There are 15 films that contain phosphorus to choose from. The target is an electron affinity of 4.633 eV, with a tolerance of 0.100 eV. The candidates are calculated one after another with PBEsol in GPAW.

The table below lists the band gap of each candidate. These values come from earlier calculations.

| candidate | crystal structure | film | band gap (eV) |
|---|---|---|---|
| In3SbAsP(100) | Imm2 | 4.4 Å | 0.988 |
| InBAsP(11-20) | P3m1 | 3.7 Å | 1.010 |
| Pb2P2S7(001) | C2 | 14.6 Å | 1.696 |
| Al5As3P2(100) | Imm2 | 5.9 Å | 0.227 |
| AlBP2(11-20) | R3m | 3.5 Å | 1.540 |
| ZnP2(001) | P4_32_12 | 18.4 Å | 1.340 |
| Al3AsP2(11-20) | P3m1 | 5.9 Å | 0.278 |
| Na4HgP2(11-20) | R-3m | 5.0 Å | 0.809 |
| Li3PS4(100) | I-42m | 8.3 Å | 2.026 |
| BaSrPI(11-20) | R3m | 9.2 Å | 1.301 |
| AlIn3As2P2(010) | Cm | 8.3 Å | 1.170 |
| Al4As3P(010) | Cm | 7.9 Å | 1.640 |
| AlP(110) | zinc blende | 9.7 Å | 0.911 |
| In3AsP2(11-20) | P3m1 | 6.3 Å | 0.471 |
| Al2In3As2P3(010) | Cm | 4.1 Å | 1.778 |

We use a trend to guide the search. For films that contain phosphorus, earlier results link a larger band gap to a smaller electron affinity in most cases. For the first run, I chose Al4As3P(010). Its calculated electron affinity is 3.967 eV. The result falls short of the target. The next crystal needs a smaller band gap. BaSrPI(11-20) fits this with 1.301 eV. Its result is 1.983 eV. With BaSrPI(11-20), the search moved in the wrong direction. This goes against the rule of thumb. Other things besides the band gap must matter. The next step follows. Since the value is too low, the search moves to a smaller band gap. The next candidate is Al5As3P2(100), with 0.227 eV. It gives 5.198 eV. A linear estimate from the last two results gives a band gap of about 0.416 eV. The closest remaining candidate is In3AsP2(11-20), at 0.471 eV. Its result is 4.648 eV. The result lies within the tolerance. This crystal is the answer, found after four runs.